Target: a density of 2.88 g/cm³ (tolerance 0.20 g/cm³) for Se (P3_221), adjusted through the share of Se replaced by S. Method: PBE+D3(BJ), the unnamed code. The computed settings are restricted to 0, 33.3, 66.7, 83.3 and 100 %.

The first run, at 66.7 %, gives 3.35 g/cm³.

This is above the target. A single run does not show which direction to take, so a second run was made at 33.3 %, giving 4.40 g/cm³.

A linear estimate based on the last two runs gives about 82 %. Of the available settings, 83.3 % is closest. It yields 2.78 g/cm³.

This is within the tolerance, and the search ends after three runs.